The task is to find, among 16 films that contain gallium, one with an ionisation energy of 6.055 eV, give or take 0.070 eV. Each candidate is calculated in turn with PW91 in SIESTA. Before these calculations, the structures had already been relaxed with PBE.

Previous work has computed the band gap for each candidate. The table collects these values.

| candidate | crystal structure | film | band gap (eV) |
|---|---|---|---|
| Al3Ga2Sb3As2(010) | Cm | 6.4 Å | 0.234 |
| Ga2InN3(100) | Cmc2_1 | 10.0 Å | 1.222 |
| Ga3AsP2(110) | – | 12 Å, As at the surface | 1.122 |
| GaP(110) | – | 12 Å, P at the surface | 1.204 |
| Sc2GaN3(10-10) | P-3m1 | 8.2 Å | 0.781 |
| GaSb(110) | zinc blende | 11.0 Å | 0.497 |
| AlGa5N6(10-10) | P31m | 14.4 Å | 2.004 |
| Al5Ga5In5Sb6As9(010) | – | 10 Å, Sb at the surface | 0.350 |
| AlGa2As3(010) | Imm2 | 18.3 Å | 1.018 |
| AlGaAsN(11-20) | P3m1 | 5.4 Å | 0.511 |
| Ga2O3(100) | C2/m | 6.1 Å | 1.951 |
| GaTlTeSe(100) | P4/mbm | 12.7 Å | 0.685 |
| GaInP2(11-20) | R3m | 6.1 Å | 0.626 |
| AlGaInAs3(010) | – | 10 Å, As at the surface | 0.875 |
| AlGa2SbP2(11-20) | P3m1 | 8.1 Å | 0.997 |
| Li3Al2GaO6(10-10) | P31m | 9.3 Å | 1.963 |

In earlier results for films that contain gallium, those with a larger band gap mostly had a higher ionisation energy. This rule shapes which candidate comes next.

The first calculation is for GaTlTeSe(100). It yields 5.436 eV. The result falls short. We turn to a crystal with a larger band gap: Ga3AsP2(110), at 1.122 eV. Its result is 4.965 eV. The guide misleads here. The result for Ga3AsP2(110) moved away from the target, showing that the band gap is not everything. We keep going. As the result is too low, Ga2O3(100) is taken next, its band gap of 1.951 eV being larger. The calculation gives 7.094 eV. The result is too high. The next pick is GaP(110), with a smaller band gap of 1.204 eV. It returns 5.182 eV. The result is too low. The next pick is Ga2InN3(100), with a larger band gap of 1.222 eV. It returns 6.045 eV. The result falls within the tolerance. This is the crystal the search set out to find.